## Volume per atom of Co2Mo (cubic Laves) as a function of biaxial strain in the (001) plane

At which biaxial strain in the (001) plane does Co2Mo (cubic Laves) reach a volume per atom of 12.00 Å³, within 0.03 Å³? This is determined by calculations with PBEsol in GPAW. The permitted settings are -2.4, -1.2, 0, +1.2 and +2.4 %. No other values can be requested.

At 0 %, the first calculation yields 11.68 Å³. The current value is too low. Since stretching a crystal usually gives it more volume, the next setting is +1.2 %, which gives 11.84 Å³. Fitting a straight line to the last two results puts the target near +2.4 %. The run at +2.4 %, the closest available setting, gives 12.01 Å³. That lies within the tolerance, so no further runs are made.